Looking through crystals that contain aluminium for a given Debye temperature

We look among 11 crystals that contain aluminium for one with a Debye temperature of 436.20 K, within 10.00 K. The Debye temperature is calculated with PET-OMat-S+D3(BJ) in UPET 0.3.1, one candidate after another.

As a starting point, earlier calculations supply the volume per atom of each candidate, summarised below.

| candidate | structure | volume per atom (Å³) |
|---|---|---|
| Cs2NaAlCl6 | Fm-3m | 27.0 |
| Y2VAlO7 | Cm | 14.2 |
| Al2GaP2N | P3m1 | 16.8 |
| AlGa4InN6 | R3 | 11.9 |
| Al4AsP3 | P-43m | 20.8 |
| Al2Ga4As3P3 | P3m1 | 21.5 |
| SrAlGeH | P3m1 | 18.8 |
| Al2GaSbP2 | P3m1 | 22.9 |
| Al5As4P | Cm | 22.2 |
| ScAlIn4N6 | Pm | 11.8 |
| NaLiAlCoO4 | Cm | 8.7 |

Earlier results for crystals that contain aluminium show that those with a larger volume per atom mostly have a lower Debye temperature. We use this to guide the choice among the candidates.

1. Our first calculation is for NaLiAlCoO4, and the result is 762.76 K.
2. Too high. Following the rule of thumb, we move to a larger volume per atom and calculate Al2Ga4As3P3 (21.5 Å³), which gives 379.98 K.
3. If the value changed linearly with the volume per atom, the target would lie at about 19.6 Å³. Of the candidates still open, SrAlGeH (18.8 Å³) is the closest, and it gives 401.48 K.
4. From a straight line through the two latest results, the target should be near a volume per atom of 14.4 Å³. The nearest candidate left is Y2VAlO7, at 14.2 Å³, with a result of 441.07 K.

This crystal therefore meets the target of 436.20 K within the tolerance, and the search ends after four runs.